The task is to find, among 13 crystals of four elements, a crystal with a minimum direct gap of 3.3 eV, to within 0.1 eV, calculating one candidate at a time with PBEsol in VASP.

The earlier calculations give us the volume per atom of every candidate, as the table shows:

| candidate | volume per atom (Å³) |
|---|---|
| WMoPb2O8 (I-4) | 14.76 |
| TaAlSn2O6 (Fm-3m) | 11.81 |
| Al4Ga3As2P5 (R3m) | 21.02 |
| Al2Ga3Sb3P2 (Imm2) | 25.10 |
| Mg2ZnCdS4 (Pm) | 22.20 |
| LaLuY2O6 (P3m1) | 13.64 |
| MgBeCd2Te4 (P3m1) | 30.94 |
| CaH12I2O6 (P321) | 11.67 |
| AlTlAg2S4 (I-4) | 22.71 |
| Cs2YInBr6 (Fm-3m) | 39.91 |
| NaLiGa2Te4 (I-4) | 31.70 |
| Bi3SbTe4Se2 (Cm) | 31.41 |
| BaHfTi2O7 (Imma) | 12.11 |

For crystals of four elements, earlier results show that the volume per atom and the minimum direct gap mostly move in opposite directions, with a larger volume per atom going along with a smaller minimum direct gap, and that guides the search.

1. The first candidate is BaHfTi2O7, with a minimum direct gap of 2.6 eV.
2. The value is too low. The next choice is therefore CaH12I2O6, which has a smaller volume per atom of 11.67 Å³, and its result is 3.3 eV.

So the search stops here, since this crystal is the one we were after, found after two runs.